Which of 9 crystals that contain indium has a Young's modulus of 195.05 GPa, within 6.00 GPa? To answer this, we calculated the Young's modulus of the candidates one at a time, with PET-OMAD-S in UPET. Previous calculations provide the mean nearest-neighbour distance for all candidates, which are summarised in the table that follows.

| candidate | structure | mean nearest-neighbour distance (Å) |
|---|---|---|
| Mg4AlInB12 | Immm | 1.998 |
| Li3In2 | R-3m | 2.823 |
| GaInO2 | R-3m | 2.069 |
| In4SbP3 | P-43m | 2.595 |
| CaInGe | P-62m | 2.897 |
| In4SbAs2P | Pmm2 | 2.617 |
| In3AgSbAsSe2 | Pm | 2.641 |
| CaIn2Sn | P4/mmm | 3.254 |
| InCuAu2Sn | P3m1 | 2.699 |

The selection was guided by the trend seen earlier for crystals that contain indium, in which a larger mean nearest-neighbour distance mostly comes with a lower Young's modulus.

1. For CaInGe, the first candidate, the Young's modulus turned out to be 48.69 GPa.
2. With the value below the target, we moved to GaInO2, whose mean nearest-neighbour distance of 2.069 Å is smaller, and found 193.40 GPa.

That matches the target of 195.05 GPa, and the search was complete.